## Target formation energy within crystals that contain strontium

Target: a formation energy of −2.84 eV/atom, within 0.10 eV/atom, among 12 crystals that contain strontium. Candidates are run one by one with PBEsol in VASP. The volume per atom of each candidate, known from earlier calculations:

| candidate | volume per atom (Å³) |
|---|---|
| Sr3PbO4 (Pm-3m) | 16.99 |
| BaSrO4 (Cmmm) | 14.96 |
| SrMg2N2 (P-3m1) | 14.25 |
| Na4SrSe2I2 (P4/mmm) | 34.86 |
| BaSrRu2O6 (P4/mmm) | 12.35 |
| Sr3Ni2O5 (Immm) | 13.38 |
| SrTi2PbO6 (P4/mmm) | 11.95 |
| Sr2RuSnO6 (C2/m) | 12.68 |
| SrNb2PbO6 (P4/mmm) | 13.07 |
| Sr5Si3 (I4/mcm) | 31.05 |
| SrCaHfMnO6 (Pmmm) | 12.01 |
| SrTiZn6Ge3 (P-6) | 17.17 |

Earlier results for crystals that contain strontium show that those with a larger volume per atom mostly have a higher formation energy. This guides the choice here.

Sr3Ni2O5 is run first and yields −2.09 eV/atom.

Above the target. A smaller volume per atom is tried with SrCaHfMnO6 (12.01 Å³), which gives −2.88 eV/atom.

With this result the search is complete: this crystal meets −2.84 eV/atom.